Which of 15 crystals that contain platinum reaches a minimum direct gap of 1.21 eV, within 0.09 eV? We answer this with r2SCAN in the unnamed code, calculating one candidate at a time. From earlier calculations, the formation energy of every candidate is known:

| candidate | structure | formation energy (eV/atom) |
|---|---|---|
| SrPtS2O | Cmcm | -1.1831 |
| YPtSb | half-Heusler | -1.3686 |
| SrPtTeO6 | P312 | -1.5738 |
| BaPtS3 | P6_3/mmc | -1.2026 |
| PtSnSe4 | Imma | -0.4509 |
| TiPtGe | half-Heusler | -0.9797 |
| K2PtCl4 | P4/mmm | -1.5846 |
| Cs2PtCl3F3 | Fmm2 | -1.9338 |
| Na2PtC2 | P-3m1 | -0.1833 |
| Cs2PtH3F3 | Fmm2 | -1.4699 |
| PtP2 | Pa-3 | -0.7952 |
| PtAs2 | Pa-3 | -0.6012 |
| ZrPtSi | half-Heusler | -1.1469 |
| Zr4PdPt3Ge4 | P-43m | -1.0597 |
| Ca2PtO4 | Pbam | -2.2134 |

For crystals that contain platinum, earlier results link a higher formation energy to a smaller minimum direct gap in most cases, and the choice of the next candidate follows this trend.

1. Cs2PtH3F3 comes first and gives a minimum direct gap of 3.32 eV.
2. Since the value is too high, we move to a higher formation energy and calculate PtSnSe4 (-0.4509 eV/atom), which yields 0.68 eV.
3. A linear estimate from the last two results places the target near a formation energy of -0.6555 eV/atom. The closest remaining candidate is PtAs2, at -0.6012 eV/atom, which yields 1.12 eV.

This crystal reaches the target of 1.21 eV within the tolerance, and the search stops.